### Selecting one of the crystals of space group C2/m by its band gap

The question is which of 8 crystals of space group C2/m reaches a band gap of 3.387 eV to within 0.100 eV. Candidates are calculated one after another with PW91 in Quantum ESPRESSO. Structural relaxation preceded these calculations and was done with PBEsol. Already available for all candidates is the mean atomic mass, tabulated below.

```
candidate  mean atomic mass (u)
RbAuI3                      133
Ta2Nb5C7                     65
YAlN2                        36
Al5InN6                      28
TiTaWC3                      75
Zr5TiN6                      49
Al5GaN6                      24
NbAlO4                       31
```

Earlier results for crystals of space group C2/m show that those with a higher mean atomic mass mostly have a smaller band gap. This guides the choice of candidates. First to be calculated is YAlN2, with 2.044 eV. Below target. Next: Al5GaN6, lower mean atomic mass (24 u). Result: 3.374 eV. This crystal is therefore the one sought, and no further candidates are examined.